Candidate by candidate, LDA calculations in SIESTA test 12 films that contain cadmium for an ionisation energy within 0.040 eV of 5.854 eV. The structures come from an earlier relaxation with PBEsol.

Earlier calculations already give the band gap of each candidate, listed below.

```
candidate           crystal structure    film  band gap (eV)
Cd3HgTe4(010)                      Cm   9.2 Å          1.520
Cd2TeSe(11-20)                   P3m1   8.9 Å          1.603
MgCdSe2(11-20)                   P3m1   8.5 Å          2.104
CdCu2SiTe4(100)                 I-42m  15.2 Å          0.552
ZnCdO2(11-20)                    P3m1   8.4 Å          0.851
MgZnCd2O4(11-20)                 P3m1   6.8 Å          1.032
Zn2Cd3Se2S3(11-20)                R3m   8.1 Å          1.874
Mg2Zn3CdO6(10-10)                P31m   9.9 Å          1.653
Cd2SnO4(010)                     Pbam   5.0 Å          0.879
Na2CdSnTe4(100)                 I-42m   8.2 Å          0.993
CdPb2SeS2(10-10)                P-3m1  10.7 Å          0.564
MgCdF4(100)                      Cmmm  10.4 Å          3.011
```

The search draws on a trend in earlier results for films that contain cadmium. Those with a larger band gap mostly show a higher ionisation energy. For Cd2TeSe(11-20), the first candidate, the calculation returns 5.697 eV. The result falls short. The next candidate, Mg2Zn3CdO6(10-10), has a larger band gap of 1.653 eV and yields 5.844 eV. That matches the target of 5.854 eV, and the search ends after two runs.